For Mg5ZnO6 (Cmmm), the question is which pressure gives a lattice parameter c of 4.1948 Å, to within 0.0060 Å. It is answered with PBEsol+D3(BJ) calculations in SIESTA. The available settings are limited to 0, 4, 8 and 12 GPa.

A first run at 12 GPa yields 4.1158 Å. The value so far is too low. Since pressure usually shortens the lattice parameters, the next setting is 8 GPa, which gives 4.1420 Å.

A straight line through the last two runs reaches the target at about -0.1 GPa. The nearest available setting is 0 GPa, which gives 4.2069 Å. The target lies between the results at 0 GPa and 8 GPa, so the next run is at 4 GPa, between them. It gives 4.1748 Å. Neither 0 GPa nor 4 GPa, adjacent among the available settings, lands within the tolerance of the target value, though 4.1948 Å lies between their results. Closest: 0 GPa, giving 4.2069 Å. Interpolating linearly gives roughly 1.5 GPa.

Each run mentioned above appears in the following table, earliest first.

| pressure (GPa) | c (Å) |
|---|---|
| 12 | 4.1158 |
| 8 | 4.1420 |
| 0 | 4.2069 |
| 4 | 4.1748 |